Search among crystals of space group C2/m for a target Fermi velocity

Which of 11 crystals of space group C2/m has a Fermi velocity of 5.85 ×10⁵ m/s, within 0.30 ×10⁵ m/s? Candidates are calculated one by one, using PBEsol in GPAW. Earlier calculations give the following values of mean nearest-neighbour distance for the candidates.

| candidate | mean nearest-neighbour distance (Å) |
|---|---|
| AlCo2Ni | 2.442 |
| ZnCuS2 | 2.315 |
| In2Cu | 2.689 |
| CoNi3 | 2.445 |
| AlPb | 2.978 |
| InPb | 3.279 |
| V2H | 1.782 |
| In2CuSn | 2.799 |
| Te | 3.093 |
| GaPb | 2.970 |
| NiCu2Pt | 2.526 |

In crystals of space group C2/m, earlier calculations show the Fermi velocity tending to be higher when the mean nearest-neighbour distance is larger. Candidates are chosen with this in mind. Starting with In2CuSn, the Fermi velocity comes out at 11.11 ×10⁵ m/s. Since the value is too high, the search moves to a smaller mean nearest-neighbour distance and takes ZnCuS2 (2.315 Å), which yields 5.86 ×10⁵ m/s. This crystal meets the requirement, and no further candidates need checking.